**Searching crystals that contain copper for a wanted density**

The question was which of these 12 crystals that contain copper has a density of 3.50 g/cm³, give or take 0.30 g/cm³. I ran the candidates one by one with PET-OMAD-S in UPET. The mean atomic mass is already known for every candidate. Here it is:

```json
[
  {"candidate": "ZnCu4HgSi2Se8 (C2)", "mean atomic mass (u)": 75.51},
  {"candidate": "AlCu6Ge (Pmm2)", "mean atomic mass (u)": 60.11},
  {"candidate": "CuRh3 (P-6m2)", "mean atomic mass (u)": 93.07},
  {"candidate": "Cd2Cu4Sn2Te7S (Cm)", "mean atomic mass (u)": 102.61},
  {"candidate": "In2Cu2Au (P3m1)", "mean atomic mass (u)": 110.74},
  {"candidate": "LiCu2AgTe2 (P-3m1)", "mean atomic mass (u)": 82.85},
  {"candidate": "AlCuTe2 (I-42d)", "mean atomic mass (u)": 86.43},
  {"candidate": "HfCuAgHgS4 (I-4)", "mean atomic mass (u)": 84.84},
  {"candidate": "AlCuS2 (P6_3/mmc)", "mean atomic mass (u)": 38.66},
  {"candidate": "SrCu2Si2 (I4/mmm)", "mean atomic mass (u)": 54.18},
  {"candidate": "MgCuS2 (C2/m)", "mean atomic mass (u)": 37.99},
  {"candidate": "Al4CuIr (R-3m)", "mean atomic mass (u)": 60.62}
]
```

Among crystals that contain copper, a higher mean atomic mass mostly goes with a higher density. That guides the choice here.

The first run was for In2Cu2Au. It gave a density of 10.50 g/cm³.

That is too high, so I picked a crystal with a lower mean atomic mass: MgCuS2, at 37.99 u. It gave 3.70 g/cm³.

This one fits, so I stopped here.